**Which biaxial strain in the (11-20) plane puts the band gap of K3I2Cl (P-3m1) where we want it**

To find the biaxial strain in the (11-20) plane that brings the band gap of K3I2Cl (P-3m1) to 3.820 eV (within 0.004 eV), I ran a series of PBEsol calculations with the unnamed code. The choice is limited to -2.4, -1.2, 0, +1.2 and +2.4 %, so any answer has to be one of those.

Starting at +2.4 %, the run gives 3.626 eV. Since the opening run sat at an extreme of the available settings and fell short, there is only one direction left to go. The next choice is therefore 0 %, which gives 3.783 eV. Moving on in the same direction, to −1.2 %, gives 3.807 eV. Drawing a straight line through the last two points puts the target near −1.8 %. The closest setting I can use is −2.4 %, and it gives 3.829 eV. Between −2.4 % and −1.2 % the result passes through 3.820 eV, yet both land outside the tolerance. There is no setting in between to try. Of the two, −2.4 % comes closer, giving 3.829 eV. Interpolating linearly, the target would be reached at roughly −1.9 %.